Goal: a density of 5.73 g/cm³ (tolerance 0.02 g/cm³) for BaTiTe3 (P6_3/mmc), by adjusting the biaxial strain in the (0001) plane. Method: PBE in Quantum ESPRESSO 7.5. The available settings are limited to -2, -1, 0, +1 and +2 %, and I have no runs at any other value.

At 0 %, the first result was 5.82 g/cm³. The last value was too high. Because stretching a crystal usually lowers its density, I chose +2 % for the next run, and it gave 5.66 g/cm³. From a straight line through the last two runs I expected the target near +1.1 %. The run at +1 %, the nearest setting, gave 5.74 g/cm³. The result lies within the tolerance of the target, so no further runs are needed.